We have been determining, by calculation with rev-vdW-DF2 in CP2K, which biaxial strain in the (11-20) plane gives TaWSe3S (P3m1) a volume per atom of 19.755 Å³ to within 0.060 Å³. The calculations could only be carried out at -3.6, -2.4, -1.2 and 0 %, so the answer has to be read from these settings.

We began at 0 % and obtained 20.858 Å³. The value obtained so far was too high, and since stretching a crystal usually gives it more volume, the search moved to -2.4 %, which gave 20.086 Å³.

A linear estimate from the latest two points places the target at roughly -3.4 %, and the run at the nearest setting, -3.6 %, returned 19.726 Å³. The result matches the target of 19.755 Å³ within the tolerance, and with three runs made the search was finished.